This section searches 10 crystals of two elements for a crystal with a minimum direct gap of 5.7 eV, to within 0.3 eV. Each candidate in turn is calculated in Quantum ESPRESSO with rSCAN. The crystal structures had been relaxed beforehand with PBE. The following table gives the mean atomic mass, known already, for all candidates.

| candidate | structure | mean atomic mass (u) |
|---|---|---|
| RuSi | P2_13 | 64.58 |
| NaBr | rock salt | 51.45 |
| TiO2 | P4_2/nmc | 26.62 |
| CuCl | wurtzite | 49.50 |
| LiBr | rock salt | 43.42 |
| SrC2 | C2/c | 37.21 |
| SiO2 | Pna2_1 | 20.03 |
| CO2 | Pna2_1 | 14.67 |
| TiC | zinc blende | 29.94 |
| CaF2 | fluorite | 26.02 |

For crystals of two elements, earlier results link a higher mean atomic mass to a smaller minimum direct gap in most cases. The choice of the next candidate follows this rule.

For NaBr, the first candidate, the calculation gives 4.7 eV. Being too low, the value points to a lower mean atomic mass. Accordingly, LiBr (43.42 u) is calculated next, giving 5.6 eV. With this result inside the tolerance, the search among the crystals stops here.